To find the share of Al replaced by Ge at which Al2O3 (C2/m) attains a distance to the site's neighbours of 1.7956 Å, within 0.0050 Å, we performed a series of MACE-MPA-0 calculations with MACE. Since runs are possible only at 0, 8.33, 12.5 and 25 %, the answer is restricted to these values.

The first calculation, at 0 %, gives 1.7828 Å.
The opening run used an extreme setting and fell short of the target. This left settings on only one side to test, so 12.5 % was tried next and yielded 1.8112 Å.
A straight line through the last two results reaches the target at about 5.6 %. The nearest available setting is 8.33 %, which gives 1.7962 Å.
This is close enough to the target of 1.7956 Å to fall within the tolerance, which ended the search.